Search over strain along [1-100] under uniaxial stress for a target density in VWCN (P3m1)

For VWCN (P3m1), the goal is a density of 11.097 g/cm³ within 0.009 g/cm³, and the strain along [1-100] under uniaxial stress that gives it is sought through r2SCAN calculations in VASP. The available settings were limited to -1.6, -0.8, 0, +0.8 and +1.6 %.

Starting at 0 %, the calculation gives 11.176 g/cm³. The value so far is too high. Since stretching a crystal usually lowers its density, the next setting is +0.8 %, which gives 11.134 g/cm³. The last two runs, joined by a straight line, point to about +1.50 %. The run is made at +1.6 %, the nearest available setting, with a result of 11.094 g/cm³. Here the target of 11.097 g/cm³ is met within the tolerance, after three runs in total.